Among 14 crystals that contain bismuth, the one with a maximum zone-centre phonon frequency without LO shift of 166.7 cm⁻¹, within 10.0 cm⁻¹, was sought by calculating one candidate after another with PBEsol in the unnamed code.

The candidates are listed below together with their mean atomic mass, known in advance.

```
candidate      structure  mean atomic mass (u)
MgCuBi      half-Heusler                  98.9
In4BiSb3           P-43m                 129.2
Zr6GeBi2           P-62m                 115.3
La2BiTe         I4_1/amd                 153.6
GaIn3BiAs3          Amm2                 106.0
MgGeBi2            I-42d                 128.7
CaLiBi            P4/nmm                  85.3
Ti2TaBi           P4/mmm                 121.4
KBiO2               R-3m                  70.0
Al2BiP              R-3m                  73.5
InBi2BrO4         P4/mmm                  84.6
PtBi           NiAs type                 202.0
RbBiF6               R-3                  51.1
K2NbBiO6            Pmm2                  47.6
```

For crystals that contain bismuth, previous results indicate that the maximum zone-centre phonon frequency without LO shift is mostly lower when the mean atomic mass is higher, and the search made use of this.

Starting with La2BiTe, the calculation yields 141.9 cm⁻¹. Being too low, the result leads to In4BiSb3, a candidate with a lower mean atomic mass of 129.2 u. Its calculation gives 167.5 cm⁻¹. The value is close enough to 166.7 cm⁻¹ to identify this crystal as the one sought, after two runs.